At which strain along [010] under uniaxial stress does the minimum direct gap of SiGeN2O (Cm) reach 4.965 eV, within 0.020 eV? We answer this with HSE06@PBE calculations in GPAW. The calculations use structures previously relaxed with PBE. Calculations are available only at -3, -1.5, 0, +1.5 and +3 %.

The first run, at -1.5 %, gives 4.879 eV. The result lies below the target. To find the direction, we calculate at -3 % and obtain 4.952 eV. This is within tolerance, and the search ends.